**Which of the crystals of four elements has the wanted mean nearest-neighbour distance**

Which of 13 crystals of four elements has a mean nearest-neighbour distance of 2.5879 Å, within 0.0200 Å? The mean nearest-neighbour distance is calculated for one candidate at a time. The calculations use PBE+D3(BJ) in VASP.

The mean atomic mass is already available for all candidates. The table gives it.

| candidate | structure | mean atomic mass (u) |
|---|---|---|
| ReMo3Se3S5 | Cm | 72.61 |
| W2Sn2Se7S | P3m1 | 99.16 |
| Ba2AlAuCl8 | P4mm | 65.18 |
| ZrHf2SnTe8 | P2/m | 132.31 |
| WMoC2O2 | Cm | 55.97 |
| Nb3WTe4S4 | R3m | 91.77 |
| GePbCS | P3m1 | 80.98 |
| Nb2W2Se7S | Pm | 94.86 |
| NbGaSe2S2 | P3m1 | 64.12 |
| Ni2PBr2Cl | Pmm2 | 57.27 |
| HfReTe2S2 | P3m1 | 114.00 |
| Nb2Mo2TeSe7 | Pm | 88.18 |
| Bi2S2BrCl | Pmn2_1 | 99.57 |

Earlier results for crystals of four elements show a trend. Those with a higher mean atomic mass mostly have a larger mean nearest-neighbour distance. This guides the choice. First comes ZrHf2SnTe8. Its result is 2.8855 Å. The value is too high. The next crystal, HfReTe2S2, has a lower mean atomic mass: 114.00 u. It gives 2.5746 Å. This crystal meets the target of 2.5879 Å. The search is complete.